Searching among crystals that contain sulfur for a chosen band gap

Suppose we need a crystal with a band gap of 0.805 eV, within 0.080 eV, and we have 12 crystals that contain sulfur to choose from. The band gap is calculated with PBE in PySCF, one candidate at a time. Before these calculations, the crystal structures had already been relaxed with a different method, PBEsol.

For each candidate the mean atomic mass is known in advance, as the following table shows.

\begin{tabular}{lrr}
\hline
candidate & structure & mean atomic mass (u) \\
\hline
Zn2SeS & R3m & 60.45 \\
CsK3Se5S & P1 & 67.71 \\
HgS & zinc blende & 116.33 \\
Zn5CdS6 & P3m1 & 52.64 \\
Cd2TeS & R-3m & 96.12 \\
AlGaHgS4 & P2 & 60.79 \\
NdS & rock salt & 88.15 \\
Sn2SeS & Pmn2\_1 & 87.11 \\
SrSnSO2 & P4/mmm & 54.08 \\
Cd3SeS2 & P3m1 & 80.05 \\
Ge6Te2Se3S & Cm & 80.00 \\
Sr4SO3 & Pm-3m & 53.82 \\
\hline
\end{tabular}

Earlier work on crystals that contain sulfur shows a trend that helps here, since a higher mean atomic mass tends to come with a smaller band gap. Following this trend, we can pick the next candidate more sensibly. For Cd3SeS2, the first candidate, the result is 0.661 eV. The result is too low. Following our rule, we turn to Ge6Te2Se3S, which has a lower mean atomic mass of 80.00 u, and obtain 0.331 eV. The rule of thumb did not work for Ge6Te2Se3S, whose result lies further from the target. The mean atomic mass is evidently not the whole story, and we keep searching. To bring the value up toward the target, we pick a crystal with a lower mean atomic mass, namely CsK3Se5S with 67.71 u. It yields 0.801 eV. Since this result falls within the tolerance, we have found the crystal that matches 0.805 eV, after three runs.